## Choosing the pressure for a set maximum zone-centre phonon frequency without LO shift in ZnSO4 (F-43m)

The task is to find the pressure at which ZnSO4 (F-43m) has a maximum zone-centre phonon frequency without LO shift of 1153 cm⁻¹, within 4 cm⁻¹. The calculations use PBEsol in VASP. Runs are possible only at 0, 1.5, 3, 4.5 and 6 GPa.

The first run is at 0 GPa and gives 1134 cm⁻¹. At the extreme setting of the first run, the value is too low. This leaves settings on one side only. The search moves to 3 GPa. It gives 1174 cm⁻¹. The linear estimate from the last two runs is about 1.4 GPa. The next run uses the nearest available setting, 1.5 GPa, and gives 1155 cm⁻¹. The result is close enough to the target. No further runs are needed.